Step by step: setting the density of Pd2Ge (P6_3/mmc) with the pressure

We look for the pressure at which Pd2Ge (P6_3/mmc) has a density of 10.83 g/cm³. A result within 0.03 g/cm³ of this counts as a match. All runs use PET-OMAD-S in UPET. To answer this, we work with a short list of settings: 0, 3, 6 and 12 GPa. No other settings can be used for the runs.

The first run, at 12 GPa, gives 11.52 g/cm³. Let us use what we know from physics. The current value is too high, and pressure raises the density. That points us toward 6 GPa, and the calculation gives 11.20 g/cm³.

The last two runs define a straight line, and that line reaches the target near −0.9 GPa. The closest setting on offer is 0 GPa. It gives 10.84 g/cm³. This is within the tolerance, so we stop. In total the search needed three runs.